Here we're looking for the pressure that gives Fe2GeP (P-6m2) a change in volume per atom of -4.6 %, within 0.2 %. The calculations are done with PBEsol in VASP 6.6.1. The runs are limited to 2.5, 5, 7.5 and 10 GPa, with nothing in between.

Our first run is at 2.5 GPa, and it comes out at -1.2 %. Too high on the first try, and that was at the end of the range, so there is nothing further in that direction. We go to 5 GPa, which comes out at -2.4 %. A linear estimate based on the last two runs says about 9.6 GPa. The nearest setting we have is 10 GPa, giving -4.5 %. So we're within the tolerance, and that ends the search.